This section asks one question. What pressure gives NbSe2F (Amm2) a lattice parameter a of 4.07 Å, within 0.01 Å? Runs with MACE-MPA-0 in MACE 0.3.16 settle it. The calculations can be done at 0, 2, 4 and 6 GPa only.

We start at 0 GPa. The result is 4.25 Å.

A value that is too high calls for a change of setting. Since pressure usually shortens the lattice parameters, the change went toward 4 GPa. This gave 4.12 Å.

By a linear estimate from the last two runs, the target lies near 5.5 GPa. The closest setting is 6 GPa. Its result is 4.08 Å.

This meets the target of 4.07 Å within the tolerance. The search ends after three runs.